For Ir5Ru (C2/m), we look for the strain along [001] under uniaxial stress at which the volume per atom equals 14.08 Å³ within 0.01 Å³. Each run uses r2SCAN in the unnamed plane-wave code. Our calculations admit no settings other than -3.6, -2.4, -1.2 and 0 %.

The search opens with a run at −1.2 %. It yields 13.99 Å³. So far the value is too low. Given that stretching a crystal usually gives it more volume, the search turns to 0 %, where the calculation yields 14.08 Å³. Here the result reaches the target of 14.08 Å³ within the tolerance, and the search ends.